Task: tune the pressure until Al4NiRhMo2 (R-3m) has a mean nearest-neighbour distance of 2.554 Å, within 0.002 Å. All runs are PBE in VASP. The available settings are limited to 0, 4, 8 and 12 GPa, and the answer must be sought among these.

Run 1 at 0 GPa gives 2.588 Å. The value so far is too high. Since pressure usually brings the atoms closer together, the next run uses 4 GPa, which gives 2.571 Å. A straight line through the last two runs hits the target at about 8.0 GPa. The nearest available setting is 8 GPa, which gives 2.555 Å. That is within the tolerance, so the search stops here after three runs.

To keep track, the runs just described are listed here in the order they were made.

| pressure (GPa) | mean nearest-neighbour distance (Å) |
|---|---|
| 0 | 2.588 |
| 4 | 2.571 |
| 8 | 2.555 |